**Matching a wanted density of states near the Fermi level within crystals of space group Amm2**

We want a crystal with a density of states near the Fermi level of 0.74 states/eV per atom, give or take 0.02 states/eV per atom, from a set of 9 crystals of space group Amm2. Each candidate gets its own LDA calculation in Quantum ESPRESSO. Before the calculations, each structure was relaxed with rev-vdW-DF2. The mean atomic mass of each candidate is known in advance and listed here.

```
candidate	mean atomic mass (u)
CoCuO4	31
ZnNiN2Cl2	37
Hg2SeS	128
ReMoO6	47
HgPbS2	118
CoAgO4	38
ReWO6	58
Au2ICl	139
CoNiN2Cl2	36
```

For crystals of space group Amm2, the mean atomic mass and the density of states near the Fermi level have mostly moved in opposite directions in earlier results. So we pick candidates with that in mind.

1. For HgPbS2, the first candidate, the calculation gives 0.37 states/eV per atom.
2. That is below the target. A crystal with a lower mean atomic mass should help, so ZnNiN2Cl2 (37 u) is next, giving 0.42 states/eV per atom.
3. The last result sits below the target. Next comes CoCuO4, with its lower mean atomic mass of 31 u, and it gives 0.73 states/eV per atom.

This is the one. No further candidates are needed.